I want the share of O replaced by P at which RuWO4 (Cmmm) has a distance to the site's neighbours of 2.23 Å, to within 0.02 Å. The runs are PBEsol calculations in VASP. Runs are possible at 0, 6.25, 12.5 and 25 % only, so I have to work with those points.

Run 1, at 6.25 %, gives 2.20 Å.
Too low. With a single run I cannot tell the direction, so I make a second run at 12.5 %, which gives 2.24 Å.
The result matches the target of 2.23 Å closely enough, so I end the search.